# Search over strain along [100] under uniaxial stress for a target mean nearest-neighbour distance of Ta2Nb2AsP3 (C2)

Runs with PET-OMat-S in UPET 0.3.1 were carried out on Ta2Nb2AsP3 (C2) to find the strain along [100] under uniaxial stress that gives a mean nearest-neighbour distance of 2.5453 Å, within 0.0020 Å. Calculations can be carried out only at the following settings: -2, -1, 0, +1 and +2 %.

A first run was made at -2 %, giving 2.5276 Å. The value obtained so far is too low. Since stretching a crystal usually moves its atoms apart, the next run is made with 0 %, which gives 2.5487 Å. The target lies between the results at -2 % and 0 %, so -1 % was tried next. It gave 2.5400 Å. No available setting meets the tolerance. The results for the neighbouring settings -1 % and 0 % enclose the target of 2.5453 Å, and the closer of the two is obtained with 0 %, at 2.5487 Å. Linear interpolation between them places the target at about -0.4 %.